Question: at which thickness of a film with (11-20) faces does the mean nearest-neighbour distance of GaAlN2 (P3m1) reach 1.847 Å, within 0.002 Å? Calculations with SevenNet-0 in SevenNet 0.13.0 are used to find out. We can set up runs at 4.8, 6.3, 7.9 and 9.5 Å and at no other setting.

At 6.3 Å the result is 1.854 Å. With the value above target, the next run goes to 4.8 Å to see the trend. It gives 1.847 Å. Target reached, and the search ends after two runs.